The aim is to find the share of Nb replaced by Ta at which LiNbGeO5 (Pnma) has a lattice parameter b of 6.781 Å (within 0.001 Å), using PBE calculations carried out with VASP. At 0, 25, 50, 75 and 100 %, and at no other setting, runs could be performed.

The search begins at 75 %, where the result is 6.788 Å. To see which way to move from a value that is too high, the setting is changed to 50 %, where the result is 6.782 Å. That is close enough to 6.781 Å, and the search concludes after two runs.